### Tuning the mean nearest-neighbour distance of Zr2Fe (I4/mcm) by thickness of a film with (101) faces

The aim is to find the thickness of a film with (101) faces at which the mean nearest-neighbour distance of Zr2Fe (I4/mcm) reaches 2.44 Å, within 0.01 Å. Calculations with MACE-MPA-0 in MACE 0.3.16 are used to answer this. Because the runs were restricted to 4.2, 6.3, 8.3 and 10.4 Å, intermediate settings are not considered here.

For the first run, at 6.3 Å, the value obtained is 2.56 Å. A second run at 4.2 Å serves to find the direction, as the first value is too high. This run yields 2.44 Å. That value is acceptable, and the search is complete.